For GaAlP2 (Cm), the share of P replaced by Sb is varied until the Debye temperature is within 10.00 K of 290.74 K. The runs use PET-OMAD-S in UPET 0.3.1. No runs can be made at settings other than 33.3, 50, 83.3 and 100 %.

The first run, at 83.3 %, gives 270.54 K. The value is too low. A single run gives no direction, so a second run follows at 33.3 %, giving 359.69 K.

Runs at 33.3 % and 83.3 % lie on either side of the target, so 50 % is tried in between, giving 319.39 K. The search ends without a setting inside the tolerance. Of the two neighbours 50 % and 83.3 %, which bracket 290.74 K, the closer result comes from 83.3 %, with 270.54 K. Interpolating linearly between them gives about 70 %.